The objective is a volume per atom of 25.734 Å³ for Mg3As2 (Pn-3m), to within 0.100 Å³, by adjusting the share of Mg replaced by Cd. Each run is a rev-vdW-DF2 calculation in CP2K. Only the following settings can be evaluated: 0, 50, 83.3 and 100 %.

The starting point is 83.3 %. The result there is 26.594 Å³. The result lies above the target. To establish the direction, a second run is carried out at 0 %, which yields 24.585 Å³.

A straight line through the last two runs reaches the target at about 48 %. The nearest available setting is 50 %, which gives 25.720 Å³. This is within the tolerance of the target, and the search ends.